For Si5Ge2SnC4 (P3m1), we look for the biaxial strain in the (10-10) plane that gives a volume per atom of 15.15 Å³ within 0.01 Å³. The volume per atom is calculated with GFN1-xTB, using tblite. Only the following settings can be used in a run: 0, +0.5, +1 and +1.5 %.

The first run, at 0 %, gives 15.06 Å³. At this point the result is too low. It is known that stretching a crystal usually gives it more volume. Applying this, the next setting is +1 %, and the run gives 15.25 Å³. A linear estimate from the last two runs puts the target near +0.47 %. We use the closest available setting, +0.5 %. It gives 15.15 Å³. This is within the tolerance, so the search ends.